# Choosing the strain along [0001] under uniaxial stress for RhPb (P6/mmm) to reach a set volume per atom

The question here is at which strain along [0001] under uniaxial stress the volume per atom of RhPb (P6/mmm) reaches 21.190 Å³, within 0.008 Å³. We answer it with r2SCAN calculations in VASP. Only the settings 0, +0.5, +1 and +1.5 % were available for the runs.

A first calculation at +0.5 % gives a value of 21.082 Å³.

With the value too low, the choice of the next setting follows from the fact that stretching a crystal usually gives it more volume. Accordingly, +1 % is tried next, and it yields 21.138 Å³.

A straight line through the last two runs reaches the target at about +1.46 %. The nearest available setting is +1.5 %, which gives 21.195 Å³.

Since this matches the target of 21.190 Å³ within the tolerance, no further runs are needed.